**Finding the pressure that gives LaGa2BiO6 (P4/mmm) a target mean nearest-neighbour distance**

The question is which pressure brings the mean nearest-neighbour distance of LaGa2BiO6 (P4/mmm) to 2.1100 Å within 0.0020 Å. I calculate this with SevenNet-l3i5 in SevenNet. The available settings are 0, 2.5, 5 and 10 GPa, and I have no runs between them.

The first run, at 10 GPa, gives 2.0771 Å. The value so far is too low. Since pressure usually brings the atoms closer together, I moved to 5 GPa, which gave 2.0932 Å. From a straight line through the last two points, the target should lie at about -0.2 GPa. The closest setting I can use is 0 GPa, and it gives 2.1111 Å. It meets the target of 2.1100 Å within the tolerance, so I made no further runs.